## Finding the pressure that gives Al2In (I4/mmm) a chosen density

This search concerns Al2In (I4/mmm). We want its density to come to 5.5 g/cm³, within 0.1 g/cm³, by choosing the pressure. Each setting is calculated with PBEsol in VASP 6.6.1. The runs are limited to 0, 4, 8 and 12 GPa.

A first run at 0 GPa gives 4.8 g/cm³. The result so far is too low. We know that pressure raises the density. So the next run uses 4 GPa. It gives 5.1 g/cm³.

By a straight line through the last two points, the target lies at about 9.3 GPa. We run at 8 GPa, the nearest setting. This gives 5.3 g/cm³. Draw a straight line through the last two results. It meets the target near 12.0 GPa. The closest setting we can use is 12 GPa, which gives 5.5 g/cm³. The tolerance is met. The search took four runs in total.